Target electron affinity in films that contain selenium: candidate search

The question is which of 11 films that contain selenium reaches an electron affinity of 3.66 eV within 0.04 eV. Calculations with PBE in Quantum ESPRESSO address one candidate at a time.

The band gap of each candidate is known from earlier calculations:

```
candidate             crystal structure    film  band gap (eV)
La2Se2S(11-20)                    P-6m2   4.6 Å            1.1
Pb5Te2Se3(100)                     C2/m  12.9 Å            0.7
Zn5SeS4(11-20)                      R3m   7.8 Å            2.3
Zn4SeS3(010)                         Cm   5.9 Å            2.3
Na3PSe4(100)                    P-42_1c  18.4 Å            1.3
Mg3Cd3Te2SeS3(10-10)               P31m  19.5 Å            1.5
ZnCdTeSe(11-20)                     R3m   8.8 Å            1.5
Zn3TeSeS(010)                        Cm   4.1 Å            2.5
Cd3Te2Se(010)                      Imm2  20.6 Å            0.9
SnPbSeS(11-20)                      R3m  10.7 Å            0.6
HgSe(110)                   zinc blende   6.6 Å            0.6
```

Guide for the choice: in earlier results on films that contain selenium, those with a larger band gap mostly had a smaller electron affinity.

1. ZnCdTeSe(11-20) is calculated first: 4.02 eV.
2. Above target. Zn4SeS3(010), whose band gap is larger at 2.3 eV, gives 3.66 eV.

This is the crystal that was sought. The search ends.